For CoNiSi4 (C2/m), we search for the strain along [001] under uniaxial stress that gives a mean nearest-neighbour distance of 2.318 Å within 0.001 Å. The calculations use PBE in GPAW. Calculations are possible at -1.5, 0, +1.5 and +3 % and at no intermediate or further settings.

We start at +3 % and obtain 2.327 Å.

The current result is too high. It is known that stretching a crystal usually moves its atoms apart. The search accordingly steps to +1.5 %, where the value becomes 2.324 Å.

The last two runs, joined by a straight line, point to about -1.5 %. At -1.5 %, the nearest available setting, the result is 2.312 Å.

Drawing a straight line through the last two results, we expect the target at about 0.0 %. The nearest setting, 0 %, yields 2.318 Å.

This lies within the tolerance of the target, so the search ends.